Finding a match for a given effective electron mass in crystals of three elements

Search among 9 crystals of three elements for an effective electron mass of 0.508 mₑ, tolerance 0.020 mₑ. Method: WC in Quantum ESPRESSO 7.5, one candidate per run. Structures were not relaxed in these runs. They had been relaxed earlier with PBE.

Earlier calculations give the band gap of each candidate:

| candidate | band gap (eV) |
|---|---|
| LiGaS2 (I-42d) | 2.67 |
| NaHO (Cmcm) | 2.76 |
| AlTlH4 (C2/c) | 1.04 |
| Al2SbAs (Pmc2_1) | 0.77 |
| Al4SbP3 (Amm2) | 0.34 |
| In2CdS4 (spinel) | 0.86 |
| CrInO3 (R3c) | 0.70 |
| Hf3TiS8 (P-4m2) | 0.33 |
| YAlO3 (R-3c) | 5.00 |

Earlier results on crystals of three elements are used here. In that group, the effective electron mass is mostly larger where the band gap is larger.

Run 1 is CrInO3. The effective electron mass comes out at 0.365 mₑ. Too low. We choose AlTlH4, with a larger band gap of 1.04 eV. It gives 0.507 mₑ. This is the crystal that was looked for. The search ends after two runs.